Target volume per atom for Al2GaN3 (Cm), varying the strain along [100] under uniaxial stress

Goal: find the strain along [100] under uniaxial stress at which the volume per atom of Al2GaN3 (Cm) reaches 10.776 Å³, within 0.010 Å³. Calculations with SevenNet-l3i5 in SevenNet answer this. We can run at -3.6, -2.4, -1.2 and 0 %, nothing in between.

A first calculation at -1.2 % yields 10.912 Å³. Stretching a crystal usually gives it more volume. With the current value too high, that points to -2.4 %, which gives 10.844 Å³.

By a straight line through the last two points, the target lies at about -3.6 %. The run at -3.6 %, the closest setting available, gives 10.774 Å³. This is within the tolerance, so the search ends.